### Screening crystals of four elements for a required mean nearest-neighbour distance

Using PBEsol in VASP 6.6.1, we calculate the mean nearest-neighbour distance of 14 crystals of four elements one by one until we find a value within 0.0400 Å of 2.4166 Å. The mean atomic mass is already known for every candidate and is listed below.

| candidate | mean atomic mass (u) |
|---|---|
| LuYTa2O8 (P2) | 62.8 |
| Al2CdTe2Se2 (C2) | 82.8 |
| Cs2ScAuCl6 (P-3m1) | 72.0 |
| TaNb3V2C6 (C2/m) | 52.8 |
| TaNi6Si3Ge3 (P-6m2) | 64.3 |
| Cs2SnI5Cl (I4mm) | 117.2 |
| Ti2Ta2Si3Ge (Pm) | 76.8 |
| KTlPb2I6 (C2/m) | 141.9 |
| TiW3CN3 (P3m1) | 81.7 |
| TaNi3Si3Ge (Pm) | 64.2 |
| ScAlCdAg (F-43m) | 73.1 |
| Mg4Te2SeS (Aem2) | 57.9 |
| Ag2Au3Pd2Si3 (P2/m) | 110.4 |
| BaBrClO6 (Cc) | 38.7 |

Earlier results for crystals of four elements show that those with a higher mean atomic mass mostly have a larger mean nearest-neighbour distance. We use this to guide the choice of the next candidate. The first candidate is Ag2Au3Pd2Si3, and its mean nearest-neighbour distance comes out at 2.5377 Å. Since the value is too high, the next choice is Al2CdTe2Se2, whose mean atomic mass of 82.8 u is lower. It yields 2.5129 Å. Too high. We move to a crystal with a lower mean atomic mass, namely Ti2Ta2Si3Ge (76.8 u), which gives 2.6512 Å. Ti2Ta2Si3Ge did not follow the rule of thumb and moved the result away from the target. We continue, keeping in mind that mean atomic mass is not the whole story. Since the value is too high, the next choice is TaNi3Si3Ge, whose mean atomic mass of 64.2 u is lower. It yields 2.3547 Å. According to a straight line through the two most recent results, the target corresponds to a mean atomic mass of about 66.8 u. The candidate closest to this value is TaNi6Si3Ge3, with 64.3 u, and it produces 2.3993 Å. This is close enough to the target, and the search among the candidates ends here after five runs.